Using r2SCAN in VASP 6.6.1, I searched for the strain along [001] under uniaxial stress at which AlIn5P6 (Cm) has a band gap of 1.43 eV, within 0.01 eV. Settings other than -1.5, 0, +1.5 and +3 % could not be run, so only those values are covered.

I began at 0 % and got 1.39 eV.

Since the value is too low and a single point gives no direction, I tried -1.5 % next, which gives 1.43 eV. That matches 1.43 eV within tolerance, so the search is done.